We have 14 crystals that contain nickel and want the one whose effective electron mass is 2.035 mₑ, give or take 0.070 mₑ. Using PBEsol in VASP, we compute the effective electron mass candidate by candidate.

Here is the band gap for each candidate, taken from earlier calculations.

```json
[
  {"candidate": "MgNiF4", "structure": "Cmmm", "band gap (eV)": 1.25},
  {"candidate": "Zr4NiPt3Ge4", "structure": "R3m", "band gap (eV)": 0.89},
  {"candidate": "Hf2NiPtSn2", "structure": "R3m", "band gap (eV)": 0.59},
  {"candidate": "La2NiHgO6", "structure": "R-3", "band gap (eV)": 0.97},
  {"candidate": "Ti2AlNi2Sb", "structure": "R3m", "band gap (eV)": 0.49},
  {"candidate": "NiSnBi2O6", "structure": "R3", "band gap (eV)": 0.82},
  {"candidate": "CsLiNiF6", "structure": "F-43m", "band gap (eV)": 1.59},
  {"candidate": "Hf4Ni4GeSn3", "structure": "P-43m", "band gap (eV)": 0.42},
  {"candidate": "YVNi2Sn2", "structure": "R3m", "band gap (eV)": 0.36},
  {"candidate": "TiNi4SiO8", "structure": "F-43m", "band gap (eV)": 0.74},
  {"candidate": "TiNiSn", "structure": "half-Heusler", "band gap (eV)": 0.45},
  {"candidate": "Ti4Ni4SiGe3", "structure": "P-43m", "band gap (eV)": 0.68},
  {"candidate": "Ni3SO6", "structure": "R3", "band gap (eV)": 0.36},
  {"candidate": "Hf3TiNi4Si4", "structure": "P-43m", "band gap (eV)": 0.71}
]
```

For crystals that contain nickel, earlier results suggest a simple rule: a larger band gap mostly means a larger effective electron mass. We follow it here.

The first candidate is Ti4Ni4SiGe3, and its effective electron mass comes out as 0.860 mₑ. The value is too low. Going to a larger band gap, the next candidate is MgNiF4 at 1.25 eV, giving 2.079 mₑ. This crystal meets the target, and we stop after two runs.